I look for a surface energy of 2.969 J/m², within 0.050 J/m², among 11 films with (010) faces that contain molybdenum. Each candidate is calculated separately with PET-MAD-S 1.6 in UPET. Known mean nearest-neighbour distances of the candidates, from earlier calculations:

```
candidate     crystal structure    film  mean nearest-neighbour distance (Å)
TiMo(010)                  Cmmm  11.7 Å                                2.669
MoAs(010)                  Pnma  10.1 Å                                2.477
Mo2AsP(010)              Pmc2_1   6.4 Å                                2.365
AlMo3(010)                 Immm   4.4 Å                                2.586
W2MoN3(010)                  Cm   5.7 Å                                2.085
WMoSi4(010)                Cmmm   7.9 Å                                2.530
WMo(010)                   Cmmm   4.5 Å                                2.588
Ta2W2Mo(010)               Fmm2   6.8 Å                                2.723
HfMoP2(010)                Imm2   3.4 Å                                2.434
W3Mo(010)                  Immm   6.8 Å                                2.679
WMo3(010)                  Cmmm   4.5 Å                                2.571
```

I rely on a trend seen in earlier results for films with (010) faces that contain molybdenum: a larger mean nearest-neighbour distance usually means a higher surface energy.

I start with HfMoP2(010). Its surface energy comes out at 2.061 J/m². Below target. The next choice is Ta2W2Mo(010), with a larger mean nearest-neighbour distance of 2.723 Å, giving 3.011 J/m². This crystal meets the target. Done after two runs.